# Looking for the right minimum direct gap among crystals that contain tellurium

Among 13 crystals that contain tellurium, we calculate the minimum direct gap of one candidate at a time with HSE06+D3(BJ) in VASP 6.6.1, looking for one within 0.10 eV of 3.06 eV. For the geometry, an earlier relaxation with PBEsol was used. The mean atomic mass of every candidate is already known:

```
candidate           mean atomic mass (u)
MgTe (zinc blende)                 75.95
LiSbTe2 (R-3m)                     95.97
BiSbTe2S (Cm)                     123.60
CdCu2SiTe4 (I-42m)                 97.25
BeCdTeSe (P3m1)                    82.00
Mg3Te2Se (Imm2)                    67.85
ZnCu2SiTe4 (I-42m)                 91.37
Cd4Te3Se (P3m1)                   113.93
MgCd2HgTe4 (Cm)                   120.01
CdPbTeSe (P3m1)                   131.55
CaCu2SiTe4 (I-42m)                 88.21
BeTe (zinc blende)                 68.31
MgCdHg3Te5 (Imm2)                 137.65
```

Earlier results for crystals that contain tellurium offer a useful guide: those with a higher mean atomic mass mostly have a smaller minimum direct gap.

1. First up is LiSbTe2, and its minimum direct gap is 1.07 eV.
2. The result is below the target, so we turn to a crystal with a lower mean atomic mass, namely Mg3Te2Se (67.85 u), which gives 3.06 eV.

That settles it: this crystal is the one we were after.